We search for the biaxial strain in the (0001) plane that gives ScGaIn2N4 (P3m1) an in-plane stress of 5.523 GPa within 0.600 GPa. The in-plane stress is calculated with PBE in VASP. Only the settings -2.4, -1.2, +1.2 and +2.4 % are available for calculation.

Run 1 is at -2.4 % and gives -6.485 GPa. The search has so far given a value that is too low. We used the fact that more stretching needs more tensile stress to choose the next setting. That setting is -1.2 %. The result is -3.108 GPa. From a straight line through the last two results, the target lies at about +1.9 %. The next run is at +2.4 % and gives 5.438 GPa. This is within the tolerance. The search is complete.

The table below summarizes the runs described above in their original sequence.

```
strain (%),in-plane stress (GPa)
-2.4,-6.485
-1.2,-3.108
2.4,5.438
```